### Share of Pd replaced by Pt as a means of setting the longitudinal speed of sound of Pd (fcc)

This section determines the share of Pd replaced by Pt at which Pd (fcc) attains a longitudinal speed of sound of 4.110 km/s, within 0.030 km/s, using PET-OMat-S calculations carried out in UPET 0.3.1. Calculations are available at 0, 25, 50, 75 and 100 % and at no other settings.

The search opens with a run at 0 %, which gives 4.242 km/s. The first run was placed at one end of the range of settings, and its result came out too high. Only settings on one side are left to try, so the search moves to 50 %, which gives 4.026 km/s. A linear estimate from the last two results puts the target near 31 %. The closest setting that can be used is 25 %, where the result is 4.158 km/s. Although the results for the neighbouring settings 25 % and 50 % enclose the target of 4.110 km/s, both remain outside the tolerance. The best of them is 25 %, which gives 4.158 km/s. By linear interpolation the target would be reached at about 34 %.